The question addressed here is what pressure gives MgF2 (rutile) a band gap of 13.052 eV, to within 0.020 eV. Each step is a calculation with GLLB-SC, carried out in GPAW 26.7.0. The crystal structures had been relaxed beforehand with PBEsol, not with the method used for these calculations. The available settings are limited to 0, 3, 6 and 9 GPa.

A first calculation at 0 GPa returns 12.684 eV. An undershoot at the very first run, which used the outermost setting, leaves a single direction open. Moving one step in that direction, to 3 GPa, gives 12.861 eV. A straight line through the last two runs reaches the target at about 6.2 GPa. The nearest available setting is 6 GPa, which gives 13.047 eV. That lies close enough to 13.052 eV, and the search stops after three runs.